## Reaching a target lattice parameter c in TaVS5 (I4mm) by varying the pressure

This study searches for the pressure that brings the lattice parameter c of TaVS5 (I4mm) to 10.8384 Å, to within 0.0200 Å, using PBE calculations in GPAW. Only the settings 0, 0.5, 1 and 2 GPa were available for the runs.

We start at 0 GPa, where the calculation yields 11.1860 Å. At this point the result is too high. It is known that pressure usually shortens the lattice parameters. This points the search toward 0.5 GPa, where the value is 11.1032 Å. From the last two runs, a linear estimate puts the target at about 2.10 GPa. The closest setting available is 2 GPa, and there the result is 10.8378 Å. The value is close enough to the target, and the search ends after three runs.